Using PBE in VASP 6.6.1, we calculate the mean nearest-neighbour distance of one candidate at a time, looking among 17 crystals that contain carbon for one that gives 1.601 Å within 0.030 Å.

Each candidate's mean atomic mass is known in advance and appears in the table.

| candidate | mean atomic mass (u) |
|---|---|
| Ti3C2 (R3m) | 34 |
| Hf5CN4 (C2/m) | 96 |
| ZrTaCN (R3m) | 75 |
| Zr2Hf4C3N3 (Pm) | 81 |
| Ta4Nb2CN5 (Pm) | 83 |
| LiBC5 (Amm2) | 11 |
| TaVCN (Pmm2) | 64 |
| Hf3TiCN3 (P4mm) | 80 |
| Ti2TaSiC2 (P6_3mc) | 55 |
| SiSn3C4 (P-43m) | 54 |
| TaW2MoC4 (Pmm2) | 87 |
| Ag2CO3 (P-1) | 46 |
| Ti3VC2N2 (R-3m) | 31 |
| ZrNbCN (P4mm) | 53 |
| TaMoCN (P4/mmm) | 76 |
| Ru2TeC (Pmn2_1) | 85 |
| Si4C (Cm) | 25 |

When we look at earlier results for crystals that contain carbon, a higher mean atomic mass tends to go with a larger mean nearest-neighbour distance. That gives us a sensible way to choose.

1. To begin, we take Ta4Nb2CN5, which gives 2.093 Å.
2. To bring the value down toward the target, we try Si4C, with a lower mean atomic mass of 25 u. The result is 2.046 Å.
3. Too high. The next candidate should have a lower mean atomic mass, so we take LiBC5, at 11 u, and get 1.589 Å.

This is within the tolerance of the target, so this crystal is the one we were looking for.